The aim is to find the share of K replaced by Ba at which the density of K (bcc) reaches 1.959 g/cm³, within 0.100 g/cm³. Calculations with optB88-vdW in CP2K answer this. The available runs cover the settings 0, 25, 50, 75 and 100 %. No other setting can be run.

Starting at 50 %, the calculation returns 2.249 g/cm³. The value exceeds the target. A second setting, 100 %, is tried to see how the result responds. It gives 3.689 g/cm³. The result moved away from the target. The search therefore turns to 25 %, on the opposite side, which gives 1.541 g/cm³. No available setting gives a result within the tolerance. The target of 1.959 g/cm³ is bracketed by the neighbouring settings 25 % and 50 %. Of these, 50 % comes closest, with 2.249 g/cm³. A straight line through the two results meets the target at roughly 40 %.

For reference, the following table gathers the runs in their original order.

| share replaced (%) | density (g/cm³) |
|---|---|
| 50 | 2.249 |
| 100 | 3.689 |
| 25 | 1.541 |